Ionisation energy among films that contain scandium

Which of 10 films that contain scandium has an ionisation energy of 3.8 eV, within 0.1 eV? Candidates are calculated one after another with LDA in VASP. Each candidate's band gap, taken from earlier calculations, is shown in the following table.

\begin{tabular}{lrrr}
\hline
candidate & crystal structure & film & band gap (eV) \\
\hline
Na2YScF8(11-20) & – & 8 Å, Sc at the surface & 6.424 \\
ScInN2(110) & P4/mmm & 9.0 Å & 0.194 \\
YSc2AlN4(11-20) & R3m & 6.3 Å & 1.133 \\
CsSc3Au2Te6(110) & C2/m & 12.0 Å & 0.530 \\
ScAlCu2O4(11-20) & P-3m1 & 7.5 Å & 1.744 \\
LuScO3(11-20) & P3m1 & 3.4 Å & 2.958 \\
LuScAl2N4(110) & – & 8 Å, Lu at the surface & 0.684 \\
LaYSc2O6(010) & Cm & 6.8 Å & 2.683 \\
Sc2TiSiO7(010) & Cm & 8.6 Å & 3.865 \\
ScAl2GaN4(110) & – & 8 Å, Ga at the surface & 1.187 \\
\hline
\end{tabular}

Within films that contain scandium, earlier results link a larger band gap to a higher ionisation energy in most cases, which guides the choice of candidates.

A first calculation, for LuScAl2N4(110), yields 2.7 eV. The value is below the target. A candidate with a larger band gap, LaYSc2O6(010) at 2.683 eV, gives 4.7 eV. From a linear estimate the target lies near a band gap of 1.783 eV. Among the candidates left, ScAlCu2O4(11-20) at 1.744 eV is closest. It returns 4.5 eV. Since the result exceeds the target, YSc2AlN4(11-20) follows, its band gap being smaller at 1.133 eV. The result is 3.7 eV. With this result, the crystal sought has been found, and the search stops after four runs.